This search concerns TiWO4 (Cmmm). We want its mean nearest-neighbour distance to come to 1.9396 Å, within 0.0050 Å, by choosing the biaxial strain in the (100) plane. Each setting is calculated with PBE in VASP. Only a fixed set of settings is available. These are -4.5, -3, -1.5 and 0 %.

The first run is at 0 %. It gives 1.9918 Å. So far the result is too high. Since stretching a crystal usually moves its atoms apart, we move to -1.5 %. The result is 1.9738 Å.

A linear estimate from the last two runs points to about -4.3 %. We take the nearest setting, -4.5 %. The result is 1.9268 Å. A straight line through the last two runs reaches the target at about -3.7 %. The nearest available setting is -3 %. It gives 1.9502 Å. The settings -4.5 % and -3 % sit next to each other, and 1.9396 Å lies between their results. The tolerance is not met by either. The nearest result is 1.9502 Å, from -3 %. A straight line through both results crosses 1.9396 Å at about -3.7 %.

The following table summarizes each run from the steps above. Rows appear in the order of the calculations.

| strain (%) | mean nearest-neighbour distance (Å) |
|---|---|
| 0 | 1.9918 |
| -1.5 | 1.9738 |
| -4.5 | 1.9268 |
| -3 | 1.9502 |